Finding the pressure that gives Ni3Si (Cu3Au type) the wanted lattice parameter a

To find at which pressure the lattice parameter a of Ni3Si (Cu3Au type) comes to 3.417 Å, within 0.002 Å, we ran calculations with PBEsol in VASP 6.6.1. Runs are possible at 0, 2.5, 5 and 10 GPa and at no other setting.

At 0 GPa, the first calculation gives 3.461 Å. With the result too high, the choice of the next setting follows from the fact that pressure usually shortens the lattice parameters. Running 5 GPa gives 3.438 Å. From the last two runs, a linear estimate places the target near 9.6 GPa. The run at 10 GPa, the nearest available setting, gives 3.417 Å. With this result inside the tolerance, the search for 3.417 Å is complete after three runs.